### Tuning the uniaxial stress of MoSeS (R3m) through the strain along [11-20] under uniaxial stress

I looked for the strain along [11-20] under uniaxial stress at which MoSeS (R3m) has a uniaxial stress of -4.067 GPa, within 0.400 GPa. The runs used PBE+D3(BJ) in GPAW. The calculations can only be done at -2, -1, +1 and +2 %, so those are the values to pick from.

I began with a run at +2 %. It came out at 3.543 GPa. The value so far is too high. We know that more stretching needs more tensile stress. So I tried -1 % next. It gives -2.013 GPa. Drawing a straight line through the last two points gives about -2.1 %. The closest I could run was -2 %, which gave -4.200 GPa. This lies within the tolerance of the target. The search took three runs.